We now use GPAW 26.7.0 and PBEsol to find out at what pressure the minimum direct gap of Na2S (antifluorite) comes to 3.070 eV, allowing a tolerance of 0.030 eV. You cannot pick any setting you like, though. A run can be carried out at 0, 2, 4 and 8 GPa only.

We begin at 0 GPa, which gives 2.434 eV. Our first run sat at one end of the range of settings, and the value it gave was too low. The only way forward is towards the other end, so we try 2 GPa next and obtain 2.629 eV. A linear estimate from the last two runs points to about 6.5 GPa. The nearest setting we can use is 8 GPa, and it gives 3.071 eV. This is near enough to 3.070 eV, so we stop after three runs.